We want the pressure that brings the lattice parameter a of TaVCo6 (P-6m2) to 5.0231 Å, with a tolerance of 0.0030 Å. To find it, we run calculations with r2SCAN in GPAW at several settings. For this exercise, a calculation can be done at 0, 4, 8 and 12 GPa, but not in between or beyond these values.

As a starting point we take 0 GPa, which gives 5.0484 Å. The current value is too high, and pressure usually shortens the lattice parameters. Both together point to 4 GPa as the next setting. Running it gives 5.0239 Å. This meets the target of 5.0231 Å within the tolerance, which took two runs in all.